**Strain along the line at right angles to a shortest lattice vector under uniaxial stress needed to reach a target electron affinity in Bi3SbSe6 (single layer)**

Using PBEsol in VASP, we determine at which strain along the line at right angles to a shortest lattice vector under uniaxial stress the electron affinity of Bi3SbSe6 (single layer) comes to 5.05 eV, within 0.01 eV. Calculations are available only at the following settings: -1, 0, +1 and +2 %.

Run one is made at 0 %. It gives 5.10 eV. That lies too high. To learn which way the value moves, a second run is made at +1 %. It gives 5.15 eV. From the last two runs, a linear estimate places the target at roughly -1.0 %. The next run is at -1 %, the closest available setting, and yields 5.05 eV. This is within the tolerance, so the search ends here.